Biaxial strain in the (001) plane as a control on the effective hole mass of LiPN2 (I-42d)

Using PBE in ABINIT, we look for the biaxial strain in the (001) plane that brings the effective hole mass of LiPN2 (I-42d) to 1.39 mₑ, within 0.01 mₑ. The answer has to come from a fixed set of settings, because runs are possible only at -1.5, -1, -0.5 and 0 %.

We begin at -0.5 %, which gives 1.30 mₑ. The value lies below the target. A single run gives no direction, so we add a second run at -1.5 %, which gives 1.39 mₑ. The result matches 1.39 mₑ within the tolerance, which ends the search.